Screening crystals of space group P-6m2 that contain nitrogen for a specified Fermi velocity

Which of 9 crystals of space group P-6m2 that contain nitrogen has a Fermi velocity of 3.4 ×10⁵ m/s, within 0.1 ×10⁵ m/s? To find out, the Fermi velocity was calculated for one candidate after another with SCAN in VASP. Before these calculations, the structures were relaxed using a different method, PBEsol.

The mean atomic mass was already available for all the candidates and is listed below.

| candidate | mean atomic mass (u) |
|---|---|
| TaWN2 | 98.20 |
| ZrMoN2 | 53.80 |
| ZrCrN2 | 42.81 |
| HfNbN2 | 74.85 |
| HfWN2 | 97.59 |
| WMoN2 | 76.95 |
| HfTaN2 | 96.86 |
| HfVN2 | 64.36 |
| CrWN2 | 65.96 |

Among crystals of space group P-6m2 that contain nitrogen, previous results show that the Fermi velocity is mostly higher where the mean atomic mass is higher, so the choice was guided by the mean atomic mass.

For the first candidate, ZrCrN2, the Fermi velocity is 1.7 ×10⁵ m/s. Since the result is too low, I moved to HfVN2, whose mean atomic mass is higher at 64.36 u, and this gives 3.4 ×10⁵ m/s. The result is within the tolerance of the target, which means this is the crystal being looked for. The search took two runs.